Screening crystals that contain chlorine for a chosen band gap

The question here is which of 12 crystals that contain chlorine has a band gap of 7.799 eV, within 0.200 eV. We calculate the band gap one candidate at a time with G0W0@PBE in VASP. The crystal structures were relaxed beforehand with r2SCAN, and these calculations start from those structures. For every candidate we already know the mean atomic mass, listed below.

```
candidate         structure  mean atomic mass (u)
CdHClO               P6_3mc                 41.22
K2TiCl6               Fm-3m                 37.64
CsPbCl3    cubic perovskite                 89.29
In2BrCl                Amm2                 86.25
CsCl              rock salt                 84.18
TlClO4                F-43m                 50.64
AgCl              rock salt                 71.66
NaClO4                F-43m                 20.41
Cs2PbCl6              Fm-3m                 76.19
Rb2SnCl6              Fm-3m                 55.82
CsCdCl3    cubic perovskite                 70.33
RbCl              rock salt                 60.46
```

For crystals that contain chlorine, earlier results suggest that a higher mean atomic mass mostly goes with a smaller band gap. That tells us which candidate to try. We begin with CsCl. The calculation gives 7.567 eV. With the value below the target, Cs2PbCl6 is tried next for its lower mean atomic mass of 76.19 u. The result is 3.079 eV. That went the wrong way: Cs2PbCl6 took us away from the target. The mean atomic mass is only a rough guide. As the result falls short of the target, K2TiCl6, with a lower mean atomic mass of 37.64 u, is calculated next and gives 4.618 eV. This is below the target. The next crystal is NaClO4, whose mean atomic mass of 20.41 u is lower. It gives 7.672 eV. This is the one, so we stop the search here.